Which of 13 crystals of space group Pm-3m has a mean nearest-neighbour distance of 2.30 Å, within 0.03 Å? The mean nearest-neighbour distance is calculated with LDA in SIESTA, one candidate at a time.

Before the search begins, the mean atomic mass is already available for every candidate, as shown below.

| candidate | mean atomic mass (u) |
|---|---|
| Sr3PbS4 | 74.8 |
| Mg3PH3 | 15.3 |
| Mg8Si3Ge | 29.3 |
| Ca3TeC | 52.0 |
| Mg3AsH3 | 21.6 |
| Pb4TeSe3 | 149.2 |
| Mg3SbH3 | 28.2 |
| Ca4Se3O | 51.7 |
| Sb | 121.8 |
| Mg3NiO4 | 24.5 |
| Hf3AlC | 114.9 |
| Sc4SN3 | 31.7 |
| Ba3MgO4 | 62.5 |

To choose among the candidates, we use what earlier results for crystals of space group Pm-3m show: a higher mean atomic mass mostly comes with a larger mean nearest-neighbour distance.

The first calculation, for Mg3NiO4, gives a mean nearest-neighbour distance of 2.07 Å. That is too low, so the next candidate has a higher mean atomic mass: Ca3TeC, with 52.0 u. It gives 2.65 Å. The last two points, on a straight line, reach the target at a mean atomic mass near 35.4 u. The nearest candidate still untried is Sc4SN3 (31.7 u), which gives 2.31 Å. That is within the tolerance of the target, and this crystal is the one we wanted.